The task in this exercise is to find the pressure that brings the lattice parameter b of Si5Ge3C4 (Pm) to 2.83 Å, to within 0.01 Å, using PBE as implemented in GPAW 26.7.0. Calculations are available only at the following settings: 0, 5, 10 and 15 GPa.

The first run, at 0 GPa, gives 2.98 Å. Recall that pressure usually shortens the lattice parameters. The value so far being too high, the next run takes 5 GPa, and the result is 2.93 Å.

Fitting a straight line to the last two results puts the target at roughly 15.0 GPa. Running at 15 GPa, the nearest setting, gives 2.83 Å. With this result inside the tolerance, the search ends after three runs.